## What pressure brings AgAsSe2 (R-3m) to the wanted volume per atom

The task is to find the pressure at which AgAsSe2 (R-3m) has a volume per atom of 20.970 Å³, to within 0.030 Å³. The volume per atom is calculated with r2SCAN in VASP 6.6.1. Only the settings 0, 0.5, 1, 1.5 and 2 GPa are available for the runs, so the answer has to be one of these.

We start at 0 GPa. The result is 21.407 Å³.

The value so far is too high. Since pressure lowers the volume per atom, the next setting to try is 1 GPa, which gives 21.119 Å³.

A straight line through the last two runs reaches the target at about 1.52 GPa. The nearest available setting is 1.5 GPa, which gives 20.983 Å³.

That result is close enough to 20.970 Å³, and the search stops after three runs.

To close, the runs are gathered in one table, kept in the order in which they were made.

```
pressure (GPa)	volume per atom (Å³)
0	21.407
1	21.119
1.5	20.983
```